**Searching crystals that contain oxygen for a wanted volume per atom**

Here is how I searched 14 crystals that contain oxygen for a volume per atom of 14.405 Å³, within 0.200 Å³. The runs used vdW-DF-C09 in SIESTA, one candidate at a time. These are the known mean atomic masses of the candidates:

\begin{tabular}{lr}
\hline
candidate & mean atomic mass (u) \\
\hline
Ca2TiSnO6 (P4/mmm) & 34.3 \\
Li2TaSbO6 (R3) & 41.3 \\
Ba2ZrTiO6 (P4mm) & 51.0 \\
Mg3SiO (Pm-3m) & 23.4 \\
Li2TaNbO6 (R3) & 38.4 \\
La2O3 (P-3m1) & 65.2 \\
BaFeCO2 (P4/mmm) & 47.4 \\
TiSnPb2O6 (P4mm) & 67.7 \\
LiScO2 (P6\_3/mmc) & 21.0 \\
HfO2 (I4\_1/amd) & 70.2 \\
SrNb2SnO6 (P4/mmm) & 48.8 \\
MgSn7O8 (R3m) & 61.5 \\
MgAlGaO4 (R3m) & 26.4 \\
Sc2SnPbO6 (P4/mmm) & 51.2 \\
\hline
\end{tabular}

I chose by mean atomic mass. In earlier results for crystals that contain oxygen, crystals with a higher mean atomic mass mostly have a larger volume per atom.

The first candidate was Ca2TiSnO6. Its volume per atom came out at 12.354 Å³. Too low. Next was SrNb2SnO6, with a higher mean atomic mass of 48.8 u. The result was 13.120 Å³. That is too low, so I picked a crystal with a higher mean atomic mass: La2O3, at 65.2 u. It gave 16.023 Å³. A straight line through the two latest results hits the target at a mean atomic mass of about 56.1 u. The best match left is Sc2SnPbO6, at 51.2 u, and it gave 14.467 Å³. This one fits, so I stopped here.